Among 15 crystals of four elements, the task is to identify a crystal whose maximum zone-centre phonon frequency without LO shift equals 396.1 cm⁻¹ within 20.0 cm⁻¹. Each candidate in turn is calculated with MACE-MPA-0 in MACE.

For each candidate, the volume per atom is already known from earlier calculations. These values are listed below.

\begin{tabular}{lrr}
\hline
candidate & structure & volume per atom (Å³) \\
\hline
GaAuPd2Sn & P3m1 & 19.090 \\
TaNbGa2O8 & I-4m2 & 11.391 \\
NiPdRu2Si2 & P-6m2 & 12.838 \\
Al3CoNiPt & C2/m & 12.842 \\
La6InCdC2 & P4/mmm & 27.771 \\
Ba2LiBrO6 & Fm-3m & 13.586 \\
ZnInCdNi & P4mm & 17.307 \\
ScGaIn2Te6 & P-6m2 & 33.606 \\
Nb4MoC2N3 & P-6m2 & 10.945 \\
ZrHf2NbO8 & I-42m & 11.377 \\
LuNbPb2O6 & Fm-3m & 14.595 \\
Ni4Ru4Si5Ge3 & Pm & 13.576 \\
MnCdCoSi & P4mm & 13.708 \\
Mg6ZnCdS8 & Cmmm & 18.023 \\
Y2TaNbO8 & P2 & 12.718 \\
\hline
\end{tabular}

Earlier results suggest a useful rule for crystals of four elements: where the volume per atom is larger, the maximum zone-centre phonon frequency without LO shift is mostly lower. The search followed this rule in choosing candidates. The search begins with Y2TaNbO8, for which the calculation gives 766.3 cm⁻¹. This is too high, so a crystal with a larger volume per atom is tried next: GaAuPd2Sn, whose volume per atom is 19.090 Å³. It gives 188.5 cm⁻¹. A straight line through the last two results puts the target at a volume per atom of about 16.801 Å³. Of the remaining candidates, ZnInCdNi comes nearest, with 17.307 Å³, and it gives 168.3 cm⁻¹. Against the rule of thumb, ZnInCdNi lies further from the target than the previous candidate. Evidently the volume per atom is not all that counts, and further candidates are considered. Since the result lies below the target, the next candidate should have a smaller volume per atom. This is NiPdRu2Si2, with 12.838 Å³, and its calculation gives 383.9 cm⁻¹. This value meets the target within the tolerance, so this crystal is the one being looked for.